Question: which of these 12 films that contain ruthenium reaches a net spin moment per atom of 0.203 μB, within 0.050 μB? I answer it by calculating candidates one by one with PBE in SIESTA. From earlier calculations, the candidates have the following densities of states near the Fermi level.

```
candidate        crystal structure                     film  DOS within 0.2 eV of the Fermi level (states/eV per atom)
Fe5Ni7Ru2(001)                   –   9 Å, Ru at the surface                                                       1.22
FeRu(110)                CsCl type                    8.4 Å                                                       1.50
Mn2Ru3(001)                   Immm                   19.9 Å                                                       1.23
CoNi3PtRu(100)                   –  13 Å, Ru at the surface                                                       1.39
Fe3Ni5Ru2(110)                   –   9 Å, Ru at the surface                                                       1.01
FeNi2Ru(101)                     –   8 Å, Ru at the surface                                                       1.07
CoRu4(10-10)                     –  12 Å, Co at the surface                                                       1.22
CoNi2CuRu(001)                   –  12 Å, Ru at the surface                                                       1.30
Fe3RuSi4(001)                    –   9 Å, Ru at the surface                                                       0.90
FeRu4(10-10)                     –  12 Å, Fe at the surface                                                       1.17
Co2PdRuSi4(100)                  –   9 Å, Pd at the surface                                                       0.69
Co2PtRuSi4(100)                  –   9 Å, Pt at the surface                                                       0.67
```

Earlier results for films that contain ruthenium show that those with a higher density of states near the Fermi level mostly have a larger net spin moment per atom. I use this to choose the next candidate.

I begin with CoNi3PtRu(100) and get a net spin moment per atom of 0.840 μB. Too high. I move to a lower density of states near the Fermi level and choose FeNi2Ru(101) (1.07 states/eV per atom), which gives 1.162 μB. Contrary to the rule of thumb, FeNi2Ru(101) brings me further from the target. I note that the density of states near the Fermi level is not all that counts and carry on. To bring the value down I need a lower density of states near the Fermi level, so I calculate Co2PtRuSi4(100) (0.67 states/eV per atom) and find 0.129 μB. A linear estimate from the last two results gives a density of states near the Fermi level of about 0.70 states/eV per atom. The closest remaining candidate is Co2PdRuSi4(100) (0.69 states/eV per atom), which yields 0.099 μB. The value for Co2PdRuSi4(100) moved the wrong way. The density of states near the Fermi level is clearly not the only thing that counts, and I continue. Since that falls short, I pick Fe3RuSi4(001), with the higher density of states near the Fermi level of 0.90 states/eV per atom. Its result is 0.226 μB. This crystal meets the requirement, and the search ends.